Target: a Fermi velocity of 7.649 ×10⁵ m/s for LuGa3 (Cu3Au type), within 0.030 ×10⁵ m/s. The setting to vary is the strain along [111] under uniaxial stress. All runs use optB88-vdW in VASP. The search is limited to 0, +1.5, +3 and +4.5 %. Runs cannot be made at any other setting.

The search starts at 0 %. The result is 8.130 ×10⁵ m/s. Run one sat at the edge of the available settings. It came out too high. The remaining candidates all lie on one side. Next is +1.5 %. Its value is 8.043 ×10⁵ m/s.

The last step went the right way. It did not go far enough. The next run is at +3 %. It gives 7.870 ×10⁵ m/s. A straight line through the last two runs reaches the target at about +4.9 %. The nearest available setting is +4.5 %. It gives 7.628 ×10⁵ m/s. The result meets the target of 7.649 ×10⁵ m/s within the tolerance. The search stops after four runs.

The table lists all runs described above. They appear in the order they were made.

| strain (%) | mean Fermi velocity (×10⁵ m/s) |
|---|---|
| 0 | 8.130 |
| 1.5 | 8.043 |
| 3 | 7.870 |
| 4.5 | 7.628 |